Among 8 crystals of space group Pmm2 that contain phosphorus, one with a density of states near the Fermi level of 0.430 states/eV per atom within 0.020 states/eV per atom is sought. Each candidate is calculated separately using r2SCAN in GPAW 26.7.0. The table below lists the mean nearest-neighbour distance of each candidate, taken from earlier calculations.

```
candidate   mean nearest-neighbour distance (Å)
MgCuPI                                     2.45
CoPtAsP                                    2.38
Nb4AsP3                                    2.55
CoNiAsP                                    2.33
MgNiPI                                     2.37
Ta2ReMoP4                                  2.46
TaNb3As2P2                                 2.56
Ta2WMoP4                                   2.48
```

Earlier results for crystals of space group Pmm2 that contain phosphorus show that those with a larger mean nearest-neighbour distance mostly have a lower density of states near the Fermi level. This was used to guide the choice.

1. The first calculation is for TaNb3As2P2 and gives 0.151 states/eV per atom.
2. The value is under the target. Next is Ta2ReMoP4, whose mean nearest-neighbour distance is smaller, at 2.46 Å. The result is 0.490 states/eV per atom.
3. A straight line through the last two results puts the target at a mean nearest-neighbour distance of about 2.48 Å. Of the crystals left, Ta2WMoP4 comes nearest, at 2.48 Å, and gives 0.433 states/eV per atom.

The result matches the target of 0.430 states/eV per atom, so this is the crystal sought. The search took three runs.